### Choice of the biaxial strain in the (0001) plane for a wanted band gap in La2SnPbO6 (R-3)

The band gap of La2SnPbO6 (R-3) is to be brought to 3.356 eV, within 0.008 eV. The required biaxial strain in the (0001) plane is found by runs with HSE06, done in VASP 6.6.1. A separate method, PBEsol, was used earlier to relax the structures. Runs are possible only at -1, 0, +1 and +2 %.

A first run at 0 % gives 3.403 eV. Too high a value is obtained. One run does not show the direction. A second run is therefore made at +2 %, with 3.331 eV. The target is placed at about +1.3 % by a straight line through the last two runs. The run at +1 %, the nearest setting, gives 3.370 eV. Between +1 % and +2 %, no further settings are available. The target of 3.356 eV falls between their results, but neither is within the tolerance. The closer value, 3.370 eV, is given by +1 %. By a straight line between the two results, the target would be reached at about +1.4 %.